Setting thickness of a film with (001) faces to reach a chosen band gap in CaSe (rock salt)

This brief records a search for the thickness of a film with (001) faces that brings the band gap of CaSe (rock salt) to 2.01 eV, to within 0.02 eV, using PBEsol as implemented in VASP 6.6.1. Calculations are available only at the following settings: 5.9, 8.8, 11.8 and 14.7 Å.

The run at 5.9 Å returns 2.32 eV. An extreme setting was used for the first run, and the resulting value exceeded the target. The remaining settings all lie on one side of it. Of these, 8.8 Å came next and gave 2.11 eV. Because the previous step fell short, the search proceeds further, to 11.8 Å. The value obtained is 2.05 eV. The last step went in the right direction but not far enough, so 14.7 Å is tried next. It gives 2.00 eV. At 14.7 Å, the result of 2.00 eV lies within the tolerance, and the search ends after four runs.